We determine, with PET-OMat-S in UPET, the strain along [001] under uniaxial stress at which Ge (diamond) attains a density of 5.029 g/cm³ to within 0.005 g/cm³. Calculations are available only at -2, -1, 0, +1 and +2 %.

At +2 %, the result is 4.979 g/cm³. Because stretching a crystal usually lowers its density, a value that is too low points to +1 %. It gives 5.003 g/cm³.

The linear estimate is about −0.1 %. Its nearest available setting, 0 %, returns 5.028 g/cm³. This is within tolerance, and the search ends.